**Step by step: choosing the pressure for a wanted minimum direct gap in RbSrLaTeO6 (F-43m)**

The task was to find the pressure that brought the minimum direct gap of RbSrLaTeO6 (F-43m) to 3.216 eV, within 0.020 eV. Each run was a PBE calculation done in VASP. We could only run calculations at 0, 1.5, 3, 4.5 and 6 GPa, so we limited the search to these settings.

We began with a run at 0 GPa, which gave 3.117 eV. We had started at one end of the range, and the result there was already too low. Because no setting lay further out on that side, the search could only continue in the other direction. The next run used 1.5 GPa and returned 3.225 eV. The value lay within the tolerance, and the search was complete after two runs. Between the runs, an interpolation gave about 1.38 GPa as the setting for exactly 3.216 eV.